This page records a search among 16 crystals of space group I-4m2 for a mean nearest-neighbour distance of 2.221 Å (tolerance 0.040 Å). Each candidate was calculated individually with MACE-MPA-0 as implemented in MACE. The known mean atomic masses of the candidates are as follows.

```
candidate   mean atomic mass (u)
Ga2GeTe4                  103.21
Sc2InBN4                   33.95
AlIn2Sb2N                  85.69
Li2MgZrO4                  24.18
AlGa2Sb3                   88.62
YTaSiGeO8                  41.55
Ga2InB2P5                  43.08
GaIn4As4P                  85.97
AlIn2Sb2P                  88.52
AlIn2Sb2As                 95.84
MgHg2Te3                  134.71
ScBS3                      30.39
Zn4CdSe5                   76.88
Cu3Pd3Sb2                  94.18
MnCoSb                     78.54
Ga2InSbAs2                 87.64
```

For crystals of space group I-4m2, earlier results indicate that the mean nearest-neighbour distance is mostly larger where the mean atomic mass is higher. The choice of candidates follows this tendency.

Starting with YTaSiGeO8, the result is 1.790 Å. The next candidate is AlIn2Sb2N, selected for its higher mean atomic mass of 85.69 u, since the previous value was too low. Its result is 2.464 Å. Linear estimate from the last two results: a mean atomic mass of about 69.78 u. The closest remaining candidate is Zn4CdSe5, at 76.88 u. It gives 2.513 Å. The result for Zn4CdSe5 does not follow the expected trend and moves away from the target. The mean atomic mass is therefore only a partial guide, and further candidates are considered. As the result exceeds the target, the search moves to a lower mean atomic mass. The next candidate, Ga2InB2P5 (43.08 u), yields 2.196 Å. With 2.196 Å, Ga2InB2P5 reaches the target of 2.221 Å after four runs.